A sequence of runs with SevenNet-0 in SevenNet is carried out to identify the pressure at which the density of ZrO2 (fluorite) equals 6.020 g/cm³ within 0.010 g/cm³. The settings considered here are restricted to 0, 2.5, 5, 7.5 and 10 GPa.

At 0 GPa, a value of 5.995 g/cm³ is obtained. It is known that pressure raises the density. With the current value too low, the calculation was therefore repeated at 5 GPa, which yielded 6.124 g/cm³.

The target lies between the results at 0 GPa and 5 GPa, so 2.5 GPa is tried next, giving 6.061 g/cm³. Between the neighbouring settings 0 GPa and 2.5 GPa, the computed values pass the target of 6.020 g/cm³, but neither is within the tolerance. The smallest deviation is found for 0 GPa, at 5.995 g/cm³. Interpolating linearly between the two gives an estimate of about 0.9 GPa for the target.